Among 10 films with (11-20) faces, which has an ionisation energy of 6.392 eV, within 0.080 eV? We calculate the ionisation energy for one candidate after another with LDA in CP2K. These calculations start from structures relaxed with PBE.

For each candidate, the band gap from earlier calculations is:

```
candidate,crystal structure,film,band gap (eV)
AlGaInN3(11-20),P3m1,4.9 Å,0.6
Al3InP4(11-20),P3m1,9.9 Å,1.6
K4ZnP2(11-20),R-3m,11.3 Å,0.5
AlGaIn2N4(11-20),P3m1,8.4 Å,0.7
CdGeN2(11-20),R3m,8.4 Å,0.2
Al2GaIn2As5(11-20),R3m,4.2 Å,1.7
Ge(11-20),R-3,"12.5 Å, H-capped",0.2
Cd3TeSe2(11-20),P3m1,6.7 Å,1.4
Zn3CdO4(11-20),P3m1,6.7 Å,1.1
MgZnSeS(11-20),P3m1,10.1 Å,2.2
```

In earlier results for films with (11-20) faces, crystals with a larger band gap mostly have a higher ionisation energy. This rule, which applies to films with (11-20) faces, directs the search.

The first candidate is AlGaInN3(11-20). Its ionisation energy comes out as 5.394 eV.

The result falls short of the target. We therefore choose Zn3CdO4(11-20), whose band gap is larger (1.1 eV), and obtain 6.346 eV.

The result meets the target of 6.392 eV, so this is the crystal that was looked for.